### Adjusting the biaxial strain in the (0001) plane to set the mean nearest-neighbour distance of BiFeO3 (R3c)

At which biaxial strain in the (0001) plane does the mean nearest-neighbour distance of BiFeO3 (R3c) reach 2.002 Å, within 0.001 Å? We answer this with a series of PBEsol calculations in the unnamed plane-wave code. Only the settings -3, -2, -1 and 0 % were available for the calculations, and any answer must be drawn from them.

At -2 %, the initial run gives 1.996 Å. The value so far was too low. Because stretching a crystal usually moves its atoms apart, the next run used 0 %, which gave 2.007 Å.

Drawing a straight line through the last two results places the target near -0.9 %. The run at -1 %, the nearest possible setting, gives 2.002 Å. This lies within the tolerance, so the search ends here.